### A search through crystals of space group R-3 for a specific volume per atom

To find which of 15 crystals of space group R-3 has a volume per atom of 9.7 Å³ within 0.5 Å³, I calculated the volume per atom for one candidate at a time with SevenNet-0 in SevenNet 0.13.0. For each candidate the mean atomic mass is already available:

| candidate | mean atomic mass (u) |
|---|---|
| LuInO3 | 67.56 |
| TiVO3 | 29.36 |
| SnPbB2O6 | 44.35 |
| NaPF6 | 20.99 |
| Li8PbO6 | 23.91 |
| La2AlInO6 | 51.56 |
| VGaO3 | 33.73 |
| La2SnPbO6 | 69.97 |
| MgTiB2O6 | 18.98 |
| Cu2IrOsO6 | 60.55 |
| GaFeO3 | 34.71 |
| MgGeSe3 | 66.77 |
| Ba2MgB6O12 | 26.47 |
| NaMnCl3 | 36.86 |
| Na2TaNbO6 | 41.58 |

For crystals of space group R-3, previous results suggest that the mean atomic mass and the volume per atom tend to rise together. So a candidate with a higher mean atomic mass is likely to have a larger volume per atom as well.

First up is Cu2IrOsO6, with a volume per atom of 10.7 Å³.

Too high. A lower mean atomic mass should help, so La2AlInO6 is next, with a mean atomic mass of 51.56 u, and it gives 12.8 Å³.

Contrary to the rule of thumb, La2AlInO6 ends up further from the target, so other things besides the mean atomic mass matter. To bring the value down, the next candidate needs a lower mean atomic mass. That is Na2TaNbO6, with 41.58 u, which gives 12.3 Å³.

To bring the value down, the next candidate needs a lower mean atomic mass. That is TiVO3, with 29.36 u, which gives 10.9 Å³.

The result is above the target, so I moved to a crystal with a lower mean atomic mass, namely Li8PbO6 (23.91 u). That gives 9.6 Å³.

So this crystal is the one, found after five runs.